Locating a target mean nearest-neighbour distance among crystals that contain indium

The question is which of 11 crystals that contain indium has a mean nearest-neighbour distance of 2.0399 Å, within 0.0300 Å. The mean nearest-neighbour distance is calculated with r2SCAN+D3(BJ) in the unnamed code, one candidate at a time. For all candidates, the mean atomic mass is known in advance:

\begin{tabular}{lrr}
\hline
candidate & structure & mean atomic mass (u) \\
\hline
In2Se3 & P-3m1 & 93.31 \\
AlInSO2 & P1 & 41.17 \\
InCuSe2 & I-42d & 84.08 \\
LiIn2BiS2 & I-4m2 & 84.95 \\
Al2In2Se3S & P3m1 & 69.07 \\
Al2InAsN2 & P3m1 & 45.29 \\
YGaIn2N4 & Cm & 55.54 \\
AlInO3 & R32 & 37.96 \\
Ga2In3As5 & R3m & 85.85 \\
GaInGe2Te6 & P312 & 109.54 \\
ScAlGa2In4N8 & C2 & 48.92 \\
\hline
\end{tabular}

For crystals that contain indium, earlier results show that a higher mean atomic mass mostly goes with a larger mean nearest-neighbour distance, and this guides the choice. For Al2In2Se3S, the first candidate, the mean nearest-neighbour distance comes out as 2.5131 Å. Since the result is too high, AlInSO2 is taken next, with its lower mean atomic mass of 41.17 u. It gives 1.9630 Å. A linear estimate from the last two results places the target near a mean atomic mass of 45.07 u. The closest remaining candidate is Al2InAsN2 (45.29 u), which gives 2.0580 Å. This crystal is therefore the one sought, found after three runs.